## Finding among crystals that contain silicon a crystal with a given mean nearest-neighbour distance

The target is a mean nearest-neighbour distance of 2.31 Å, within 0.01 Å, and the candidates are 11 crystals that contain silicon. Calculations with OFR2 in VASP 6.6.1 are run for one candidate after another.

The candidates are listed below together with their mean atomic mass, which does not need to be calculated.

```
candidate,structure,mean atomic mass (u)
HfNbSi,Ima2,100
CoNiRuSi6,P3m1,43
WMoSi2Ge2,Amm2,80
Be2SiGeAs4,I-4,52
Be2SiGeP4,I-4,30
PtSi2,fluorite,84
BaMgSi3,I-4m2,49
NiPtSiGe,Pmn2_1,89
Nb4Co4SiGe3,P-43m,71
Fe2Ni2Pd5Si,P4/mmm,79
SiSe2,I-42d,62
```

In earlier results for crystals that contain silicon, the mean nearest-neighbour distance mostly rises with the mean atomic mass, so that a higher mean atomic mass goes with a larger mean nearest-neighbour distance. The candidates are chosen accordingly. The search begins with PtSi2, which gives 2.49 Å. Because the value is too high, the search turns to Nb4Co4SiGe3, which has a lower mean atomic mass (71 u). The calculation gives 2.43 Å. By a straight line through the two latest results, the target lies near a mean atomic mass of 45 u. So next is CoNiRuSi6, at 43 u: 2.31 Å. The search is complete after three runs, because this crystal matches the target within the tolerance.